### Screening crystals of space group R3 that contain selenium for a chosen minimum direct gap

Goal: among 10 crystals of space group R3 that contain selenium, find one whose minimum direct gap is 0.9 eV within 0.1 eV. Calculations use PBEsol in VASP 6.6.1, one crystal at a time. The mean atomic mass of each candidate is already known:

| candidate | mean atomic mass (u) |
|---|---|
| Cd6TeSe5 | 100 |
| Al2Se3 | 58 |
| KLiTa2Se6 | 88 |
| ZnCdSi2Se6 | 71 |
| ScAl2GaSe6 | 64 |
| ScAlGa2Se6 | 69 |
| NaLiTaNbSe6 | 78 |
| Zn6TeSeS4 | 61 |
| Mg6TeSeS4 | 40 |
| K6NbPSe8 | 62 |

In crystals of space group R3 that contain selenium, a smaller minimum direct gap mostly goes with a higher mean atomic mass, according to earlier results. This guides the search.

The search begins with K6NbPSe8. The result is 1.8 eV.

The value is above the target. We move to a higher mean atomic mass and try KLiTa2Se6 (88 u), which gives 0.4 eV.

A line through the last two points suggests a mean atomic mass of roughly 79 u. Among those left, NaLiTaNbSe6 is closest at 78 u and gives 0.4 eV.

That falls short. A lower mean atomic mass should help, so we take ScAl2GaSe6 with 64 u. It yields 0.9 eV.

This crystal is the one we were looking for.